Determination of the biaxial strain in the (0001) plane at which SiC (R3m) attains a target effective hole mass

For SiC (R3m), the biaxial strain in the (0001) plane giving an effective hole mass of 0.575 mₑ, with a tolerance of 0.020 mₑ, was searched for. The calculations were carried out at the vdW-DF-C09 level using SIESTA. The calculations were based on structures relaxed in advance with PBEsol. No runs can be carried out except at -1.6, -0.8, 0, +0.8 and +1.6 %.

A first calculation was made at 0 %, yielding 0.625 mₑ.

With the value above the target and only one run available, a second point was required. At -1.6 %, 0.740 mₑ was obtained.

A straight line through the last two runs reaches the target at about +0.70 %. The nearest available setting, +0.8 %, was used next and gave 0.620 mₑ.

The last two results, joined by a straight line, place the target at about +1.70 %. At +1.6 %, the nearest setting available, 0.502 mₑ was obtained.

No setting is found that meets the tolerance. The results for the neighbouring settings +0.8 % and +1.6 % enclose the target of 0.575 mₑ without reaching it closely enough. The best result, 0.620 mₑ, is recorded for +0.8 %. Linear interpolation gives about +1.11 % as the point where the target would be met.

The following table lists every run in the sequence in which it was carried out.

| strain (%) | hole mass (mₑ) |
|---|---|
| 0 | 0.625 |
| -1.6 | 0.740 |
| 0.8 | 0.620 |
| 1.6 | 0.502 |